**Screening crystals of three elements by effective hole mass**

The goal is a crystal with an effective hole mass of 0.61 mₑ, within 0.07 mₑ. The candidates are 14 crystals of three elements. We compute them one after another with r2SCAN in VASP. The geometries come from an earlier relaxation with PBEsol. The table gives the band gap of the candidates, taken from earlier calculations.

\begin{tabular}{lrr}
\hline
candidate & structure & band gap (eV) \\
\hline
TiGeO4 & Cmmm & 1.7 \\
TiSiO4 & Pmn2\_1 & 2.1 \\
Y2InN3 & I4/mmm & 1.2 \\
TaSbO5 & Amm2 & 1.8 \\
Ca2ZnN2 & I4/mmm & 1.0 \\
MgZnSe2 & Pmc2\_1 & 2.5 \\
Ta2Te2Se9 & Fdd2 & 0.5 \\
YTaO4 & P-4m2 & 2.8 \\
HfSn3O8 & Pmmm & 1.5 \\
PbZrO3 & P4mm & 2.6 \\
ZnSiO3 & Pnma & 4.6 \\
Mg4Ta2S9 & P-3c1 & 1.4 \\
Li5AsO & F-43m & 1.0 \\
LuNbO4 & C2/c & 4.0 \\
\hline
\end{tabular}

Earlier results for crystals of three elements show that a larger band gap mostly goes with a larger effective hole mass. This trend guides the choice of candidates. The search begins with MgZnSe2. Its effective hole mass is 0.45 mₑ. Since the value is below the target, we try YTaO4, with a larger band gap of 2.8 eV. This gives 1.34 mₑ. The last two results define a straight line. It meets the target at a band gap of roughly 2.6 eV. We take PbZrO3 (2.6 eV), the nearest candidate left, and obtain 0.59 mₑ. The target, 0.61 mₑ, is thus met by this crystal. In total the search took three runs.